**Search over biaxial strain in the (100) plane for the static permittivity of HfSnO4 (Cmmm)**

The question was at which biaxial strain in the (100) plane the static permittivity of HfSnO4 (Cmmm) reached 18.8, within 0.1. It was answered with PBE calculations in VASP. Runs were available for -0.8, 0, +0.8 and +1.6 %, and only for these.

The run at 0 % came first and yielded 17.9. The first value fell short of the target, and a second run at +0.8 % was needed to find the direction. It gave 18.7. This lay close enough to 18.8, and the search was ended after two runs.